The target is a volume per atom of 13.032 Å³ within 0.300 Å³. Candidates are 12 crystals that contain iron, calculated successively with PBEsol in GPAW 26.7.0.

Already known for all candidates is the mean atomic mass, shown below.

```
candidate	structure	mean atomic mass (u)
FeCoPtMo	P4/nmm	101.5
LiFe6SiGe3	R3m	53.5
MnFe6Pt	P4/mmm	73.1
Fe2Ni	cubic Laves	56.8
TiFe2Co2Ni7	P-4m2	57.4
FeRu	WC type	78.5
Sc2FeCoO6	R3	30.1
Fe3N	P6_322	45.4
Hf3Fe3GePb2	P-6	132.2
Fe3Ni3Sn2	P-6m2	72.6
FeNiSi2	Pmn2_1	42.7
FeAu7	Fm-3m	179.3
```

Earlier results for crystals that contain iron show that a higher mean atomic mass mostly goes with a larger volume per atom, which guides the choice.

Hf3Fe3GePb2 is tried first, with a volume per atom of 17.503 Å³.

To lower the result, the next candidate has a lower mean atomic mass: LiFe6SiGe3 at 53.5 u, yielding 12.143 Å³.

From a straight line through the last two points, the target lies at a mean atomic mass near 66.6 u. We calculate Fe3Ni3Sn2 (72.6 u) and obtain 12.852 Å³.

The search stops here: this is the crystal sought.